**Searching crystals of three elements for a set maximum zone-centre phonon frequency without LO shift**

The task was to find, among 8 crystals of three elements, one whose maximum zone-centre phonon frequency without LO shift was 532.1 cm⁻¹ within 20.0 cm⁻¹. Candidates were calculated one at a time with PET-MAD-S 1.6 in UPET. From earlier calculations, the candidates had the following values of volume per atom:

```
candidate  structure  volume per atom (Å³)
LiIn2Rh      Heusler                16.834
In6AsP5         C222                26.155
Ta2HgMo      Heusler                17.763
SrHg2As2        R-3m                28.479
HfNbC2        P4/mmm                11.754
YSc4N5          C2/m                11.969
WSiC2         P6_3mc                11.394
VMoC2            R3m                12.136
```

For crystals of three elements, a larger volume per atom had mostly come with a lower maximum zone-centre phonon frequency without LO shift in earlier results, so the search followed that trend. The first candidate was SrHg2As2, with a maximum zone-centre phonon frequency without LO shift of 158.0 cm⁻¹. Since the result was too low, we chose LiIn2Rh, with a smaller volume per atom of 16.834 Å³. It gave 339.8 cm⁻¹. This was too low, so the next candidate had a smaller volume per atom: WSiC2, at 11.394 Å³. It gave 794.2 cm⁻¹. This was too high, so the next candidate had a larger volume per atom: VMoC2, at 12.136 Å³. It gave 602.0 cm⁻¹. The search closed after four runs without a result. Judged by the values obtained and the rule guiding the search, the volume per atom sought lay between 12.136 Å³ and 16.834 Å³. None of the candidates not yet computed fell within those limits. The closest value was 602.0 cm⁻¹, for VMoC2.